We want to find the share of Lu replaced by In at which LuAlO3 (R3c) has a lattice parameter c of 13.1587 Å, to within 0.0200 Å, using SevenNet-l3i5 in SevenNet. The settings open to us are 0, 25, 50, 75 and 100 %, and no runs are possible in between.

At 0 %, the first calculation yields 13.0345 Å.

The first run used the setting at the very end of the range, and its result came out too low. That leaves only the settings on one side of it, so the next run used 50 %, which gave 13.3018 Å.

A straight line through the last two runs reaches the target at about 23 %. The nearest available setting is 25 %, and it gives 13.1671 Å.

This lies within the tolerance of the target, so the search ends here, after three runs.

The table below lists every run described above, in the order they were carried out.

```
share replaced (%)    c (Å)
0                   13.0345
50                  13.3018
25                  13.1671
```